**Films that contain tungsten: search by electron affinity**

We search 10 films that contain tungsten for an electron affinity of 6.1 eV within 0.1 eV, running PBE in VASP 6.6.1 for one candidate after another.

The mean nearest-neighbour distance of each candidate is known from earlier calculations:

```
candidate,crystal structure,film,mean nearest-neighbour distance (Å)
HgWTeO6(100),P-42_1m,5.3 Å,1.8525
ZnWO4(001),P2/c,7.5 Å,1.8461
Sr2MgWO6(100),I4/m,11.3 Å,2.0179
Li4WO4(101),I4/m,8.8 Å,1.8895
Zr2WO6(010),–,"8 Å, W at the surface",1.9743
WSiC2(11-20),R3m,6.2 Å,1.8844
TaWCO(11-20),P3m1,6.1 Å,2.0062
HfWO4(100),P2_1,14.9 Å,2.0358
WMoN2(11-20),P3m1,5.9 Å,1.9694
WO3(100),P4/ncc,13.4 Å,1.8120
```

The choice of candidate follows a trend seen in earlier results for films that contain tungsten: a larger mean nearest-neighbour distance mostly comes with a smaller electron affinity.

First, Li4WO4(101) is calculated, giving an electron affinity of 2.1 eV. Below the target, so the search turns to a smaller mean nearest-neighbour distance. ZnWO4(001), at 1.8461 Å, yields 4.8 eV. A straight line through the two latest results suggests a mean nearest-neighbour distance of about 1.8252 Å. The next run is for WO3(100), at 1.8120 Å, and gives 7.6 eV. The search was aimed at 6.1 eV and is now closed without a result. Going by the results and the rule used to pick candidates, the mean nearest-neighbour distance should lie between 1.8120 Å and 1.8461 Å. No untried candidate sits in that interval. The best approach came from ZnWO4(001), with 4.8 eV.